We're looking among 10 films that contain gallium for one with an ionisation energy of 6.455 eV, give or take 0.080 eV. Each candidate is calculated with PBE in GPAW, one after the other. Just so it's clear, the relaxation of the structures was done earlier, with PBEsol.

We can start from what earlier calculations tell us, namely the band gap of each candidate:

```
candidate         crystal structure                    film  band gap (eV)
GaInTeS(100)                 Pmn2_1                   8.2 Å          0.500
Ga2O3(0001)                    R-3c                   6.7 Å          3.165
Ga2InAs2P(100)                I-4m2                   8.1 Å          0.900
AlGa2In3P6(100)                  C2                   6.0 Å          0.738
GaAlP2(100)                  Pmn2_1                   3.8 Å          2.127
GaBi(110)                         –  9 Å, Bi at the surface          0.168
AlGaInAs3(100)                 Imm2                   4.1 Å          1.533
Al2GaInP4(11-20)               P3m1                   7.8 Å          1.905
ScGa2InO6(10-10)              P-3m1                  11.5 Å          1.894
GaSb(10-10)                       –  8 Å, Sb at the surface          0.532
```

We can lean on what is known for films that contain gallium. There, those with a larger band gap have mostly shown a higher ionisation energy, and this guides the choice. We start with GaInTeS(100), and its ionisation energy comes out at 5.379 eV. We're under the target, so the next candidate should have a larger band gap. ScGa2InO6(10-10) has 1.894 eV, and it comes out at 6.466 eV. This is close enough to the target of 6.455 eV, so the search can stop with this crystal.